# A target maximum zone-centre vibration frequency for BaS (rock salt): search over the share of S replaced by Te

For BaS (rock salt), a maximum zone-centre vibration frequency of 100.24 cm⁻¹ is wanted, within 4.00 cm⁻¹. The share of S replaced by Te that gives it is found from PET-OMAD-S calculations in UPET. No settings other than 0, 25, 50 and 100 % can be used for the runs.

At 0 %, a first value of 169.52 cm⁻¹ is obtained. Too high a value was returned by the first run. That run had been made at an extreme setting. For this reason the remaining candidates all lie on one side, and 25 % is taken next. The result is 152.34 cm⁻¹.

Moving on in the same direction, 50 % is tried. It gives 134.63 cm⁻¹. From a linear estimate, the target is expected near 99 %. So 100 % is used, as the closest setting. The result is 98.98 cm⁻¹. This is within the tolerance, and the search ends.